The biaxial strain in the (001) plane at which the volume per atom of SiGeO4 (P2_1) reaches 14.602 Å³, within 0.020 Å³, is determined from calculations with PBEsol in the unnamed code. The settings accessible to the calculations are restricted to -1.5, -1, -0.5 and 0 %.

A first run at −1 % gives 14.456 Å³.

Because stretching a crystal usually gives it more volume, and the current value is too low, the search was moved to −0.5 %. There, 14.593 Å³ was obtained.

Since the deviation from 14.602 Å³ is within the tolerance, this setting was accepted and the search was terminated after two runs.